Among 10 crystals that contain tungsten, one with a mean nearest-neighbour distance of 2.188 Å, to within 0.030 Å, is sought. Each candidate is calculated in turn with PET-MAD-S 1.6 in UPET. The mean atomic mass is already known for each candidate:

| candidate | structure | mean atomic mass (u) |
|---|---|---|
| WMo6 | C2/m | 108.5 |
| Ta2NbWS8 | P2/m | 74.6 |
| W2Si3C5 | I-4m2 | 51.2 |
| Na2TiWO6 | P4/mmm | 37.4 |
| WSnO5 | Pmn2_1 | 54.6 |
| TiCu2WO6 | R-3 | 45.5 |
| Cs2TiWI6 | P-3m1 | 125.9 |
| WMoB8 | Pmmn | 36.6 |
| TiWO4 | Pmn2_1 | 49.3 |
| WMoN | I4_1md | 97.9 |

For crystals that contain tungsten, earlier results link the mean atomic mass to the mean nearest-neighbour distance: where the mean atomic mass is higher, the mean nearest-neighbour distance is mostly larger. The choice of candidates follows this.

First, Cs2TiWI6 is calculated: 3.041 Å. Since the value is above the target, WSnO5 is chosen for its lower mean atomic mass of 54.6 u. Its result is 1.873 Å. A linear estimate from the last two results gives a mean atomic mass of about 73.8 u. Of the remaining candidates, Ta2NbWS8 (74.6 u) is closest. It yields 2.418 Å. Over three runs, no crystal with the wanted mean atomic mass was found. The rule guiding the search, together with the results, puts this value between 54.6 u and 74.6 u. None of the untried candidates lies in that interval. Ta2NbWS8 came closest, at 2.418 Å.